Required strain along a shortest lattice vector under uniaxial stress for a target band gap in Al2GaIn3Se6 (single layer)

This memo tracks a search on Al2GaIn3Se6 (single layer). The strain along a shortest lattice vector under uniaxial stress is varied until the band gap is 1.526 eV within 0.010 eV. All runs use PBE in GPAW. We can run at 0, +0.75, +1.5 and +2.25 % and at no other setting.

Start at 0 %. Result: 1.659 eV.

Run one was made at an extreme setting and came out too high. That leaves settings on one side only. +0.75 % is next, with a result of 1.604 eV.

By a straight line through the last two results, the target lies at about +1.81 %. Closest setting: +1.5 %. It gives 1.549 eV.

The change helped but fell short. A run further out, at +2.25 %, gives 1.494 eV.

No available setting hits the target. 1.526 eV lies between the results of the adjacent settings +1.5 % and +2.25 %, and both are outside the tolerance. The nearer one is +1.5 %, at 1.549 eV. A linear estimate places the target at about +1.81 %.